Target: a formation energy of −0.944 eV/atom, within 0.100 eV/atom, among 9 crystals that contain barium. Calculations run one candidate at a time, with PBEsol in VASP.

Volume per atom of each candidate, from earlier calculations:

| candidate | structure | volume per atom (Å³) |
|---|---|---|
| Ba2CeTiO6 | P4/mmm | 14.85 |
| Ba4Hf3NbO12 | Im-3m | 14.16 |
| BaCaIrO4 | I4mm | 13.76 |
| BaBe2P2 | I4/mmm | 17.42 |
| BaZn2P2 | P-3m1 | 21.36 |
| BaGaBCl2O3 | P6_3/m | 16.39 |
| Ba2HfTiO6 | Pmm2 | 13.64 |
| BaGe | Cmcm | 31.93 |
| BaSr3Zr2O8 | Amm2 | 15.61 |

In crystals that contain barium, volume per atom is a useful guide, since earlier results mostly pair a larger volume per atom with a higher formation energy.

The first candidate is Ba2CeTiO6. Its formation energy comes out as −3.173 eV/atom.

To raise the result, the next crystal has a larger volume per atom: BaZn2P2, at 21.36 Å³. Its calculation gives −0.674 eV/atom.

Since the value is too high, BaBe2P2 is tried next for its smaller volume per atom of 17.42 Å³. It gives −0.764 eV/atom.

The value lies above the target. A smaller volume per atom is called for, and BaGaBCl2O3, at 16.39 Å³, gives −2.238 eV/atom.

Target −0.944 eV/atom not reached. The rule behind the search and the results to date point to a volume per atom between 16.39 Å³ and 17.42 Å³. No untried candidate lies there. The closest result came from BaBe2P2, with −0.764 eV/atom.